# Determination of the thickness of a film with (100) faces at which GaAlN2 (P-4m2) attains a specified band gap

For GaAlN2 (P-4m2), the thickness of a film with (100) faces is to be found at which the band gap equals 1.96 eV within 0.04 eV. Runs are made with PBEsol in VASP 6.6.1. Only the settings 4.7, 7.9, 11 and 14.1 Å can be used for runs.

The search is begun at 14.1 Å, where 2.07 eV is found. At the outermost setting used in the first run, the value came out too high, which leaves only the settings on one side. Of these, 7.9 Å is taken next and gives 1.80 eV. The results at 7.9 Å and 14.1 Å bracket the target. The next run, at 11 Å, yields 1.98 eV. Agreement with the target within the tolerance is reached, and the search is closed, three runs having been made.